# Selection of crystals of space group I4/mmm with a given mean nearest-neighbour distance

Among 13 crystals of space group I4/mmm, a crystal with a mean nearest-neighbour distance within 0.040 Å of 3.009 Å is sought. Each candidate is calculated in turn with PET-OMat-S, using UPET.

For all candidates, the mean atomic mass is known in advance:

```
candidate   mean atomic mass (u)
Pb5Te4S                      158
AgPdSn                       111
SnO2                          50
Rb2HgPdI6                    124
Nb4Sn3                       104
Li6VBr4Cl4                    37
W4N3                         111
Mn4Al3                        43
Pd3Ru2Si10                    53
BaVSb2                       108
Co2W                         101
Nb3CN2                        53
Si2C                          23
```

Since earlier results for crystals of space group I4/mmm mostly pair a higher mean atomic mass with a larger mean nearest-neighbour distance, the candidates are chosen accordingly.

A first calculation for SnO2 gives 1.934 Å.

This lies below the target. With its higher mean atomic mass of 158 u, Pb5Te4S is calculated next and gives 3.149 Å.

The result exceeds the target. The next candidate therefore has a lower mean atomic mass: Rb2HgPdI6 (124 u), which gives 2.994 Å.

This crystal satisfies the tolerance and is the one looked for, and the search concludes after three runs.